The aim is to find the share of Ga replaced by Al at which the formation energy of Ga3In2As5 (C2) reaches −0.2766 eV/atom, within 0.0050 eV/atom. This is determined with PBEsol calculations in GPAW 26.7.0. Runs are available at 0, 33.3, 66.7 and 100 % and at no intermediate or further settings.

The first calculation is done at 100 % and gives −0.3394 eV/atom. With the first run at the edge of the range giving too low a value, the search could only move in one direction. 33.3 % was therefore used next and gave −0.2861 eV/atom.

The last step did not go far enough, although the direction was correct. The run at 0 % gives −0.2609 eV/atom. Since 0 % and 33.3 % are neighbours and their results bracket −0.2766 eV/atom without either falling within the tolerance, no setting satisfies the search. The nearest result, −0.2861 eV/atom, belongs to 33.3 %. By linear interpolation the target would be reached at about 21 %.